## Density of states near the Fermi level among films that contain tungsten

Problem: which of 13 films that contain tungsten has a density of states near the Fermi level of 0.978 states/eV per atom, to within 0.030 states/eV per atom? We calculate the density of states near the Fermi level with PBEsol in VASP, one candidate at a time. From earlier calculations we have the following values of mean nearest-neighbour distance for the candidates.

```
candidate	crystal structure	film	mean nearest-neighbour distance (Å)
HfWC(11-20)	P3m1	7.7 Å	2.0992
WMoSi3Ge(110)	P4mm	9.1 Å	2.5284
NbWMo(11-20)	P3m1	11.2 Å	2.6831
Ti2TaWN2(110)	P4mm	4.3 Å	2.0013
W2MoSi6(110)	I4/mmm	6.8 Å	2.5381
WPb2(0001)	P6_222	7.6 Å	2.8774
WSiC2(11-20)	P3m1	9.3 Å	1.8950
In3W(111)	–	9 Å, W at the surface	2.8180
Ta2W3Mo(010)	Cmm2	6.8 Å	2.7029
WMo2(10-10)	CdI2 type	7.7 Å	2.5736
HfNi4W(100)	C2/m	15.6 Å	2.5055
FeW3(110)	Fm-3m	6.5 Å	2.6014
Ni4W(110)	I4/m	4.0 Å	2.4398
```

Previous results for films that contain tungsten indicate that the density of states near the Fermi level is mostly higher when the mean nearest-neighbour distance is larger. That helps us choose among the candidates.

1. The first calculation, for WPb2(0001), gives 1.256 states/eV per atom.
2. The value exceeds the target. Next is FeW3(110), with a smaller mean nearest-neighbour distance, namely 2.6014 Å. The calculation gives 0.990 states/eV per atom.

This crystal matches the target of 0.978 states/eV per atom, and the search ends after two runs.